## Locating the biaxial strain in the (001) plane at which Sr2NbAlO6 (P4/mmm) reaches a target in-plane stress

This section describes a search: at which biaxial strain in the (001) plane does the in-plane stress of Sr2NbAlO6 (P4/mmm) come to 5.46 GPa, within 0.60 GPa? The calculations were done with CHGNet 0.3.0+D3(BJ), using the chgnet package. Keep in mind that calculations can be run only at -1.6, -0.8, +0.8 and +1.6 %, so the answer has to be one of these settings.

At +0.8 %, the first calculation gives 2.87 GPa.

The result so far is too low, and more stretching needs more tensile stress. On that basis the search continues with +1.6 %, which returns 5.52 GPa. With 5.52 GPa at +1.6 %, the target is met after two runs.